## Searching films that contain cerium for a wanted maximum atomic spin moment

Among 12 films that contain cerium, which one reaches a maximum atomic spin moment of 0.99 μB, within 0.02 μB? We calculate the maximum atomic spin moment with PBE in VASP, candidate by candidate.

For each candidate, earlier calculations provide the mean nearest-neighbour distance. These values are collected below.

<table>
<tr><th>candidate</th><th>crystal structure</th><th>film</th><th>mean nearest-neighbour distance (Å)</th></tr>
<tr><td>CePdBi(110)</td><td>half-Heusler</td><td>12.1 Å</td><td>2.8861</td></tr>
<tr><td>CeY2Sn9(111)</td><td>–</td><td>8 Å, Y at the surface</td><td>3.2531</td></tr>
<tr><td>Ce2TeO2(101)</td><td>I4/mmm</td><td>3.9 Å</td><td>2.3965</td></tr>
<tr><td>CeFeNiSi(001)</td><td>Cmcm</td><td>4.0 Å</td><td>2.2502</td></tr>
<tr><td>CeCu2SiGe(100)</td><td>I4mm</td><td>4.1 Å</td><td>2.5036</td></tr>
<tr><td>Ce2BiO2(101)</td><td>I4/mmm</td><td>7.7 Å</td><td>2.4591</td></tr>
<tr><td>CeSi(001)</td><td>Pnma</td><td>5.9 Å</td><td>2.6900</td></tr>
<tr><td>CeFeSi(100)</td><td>P4/nmm</td><td>6.1 Å</td><td>2.4484</td></tr>
<tr><td>CeRuPO(100)</td><td>P4/nmm</td><td>6.0 Å</td><td>2.2733</td></tr>
<tr><td>CeCuAgGe2(100)</td><td>I-4m2</td><td>4.2 Å</td><td>2.5970</td></tr>
<tr><td>LaCe2Te3(001)</td><td>–</td><td>10 Å, Ce at the surface</td><td>3.1443</td></tr>
<tr><td>La2CeSn9(111)</td><td>–</td><td>8 Å, La at the surface</td><td>3.3066</td></tr>
</table>

We know something from earlier results. In films that contain cerium, the maximum atomic spin moment is mostly larger when the mean nearest-neighbour distance is larger. The search uses this.

The search begins with CeFeNiSi(001), which gives 0.56 μB.

Below the target, so we move to a larger mean nearest-neighbour distance. CePdBi(110) (2.8861 Å) yields 1.00 μB.

That crystal meets the target of 0.99 μB. The search ends after two runs.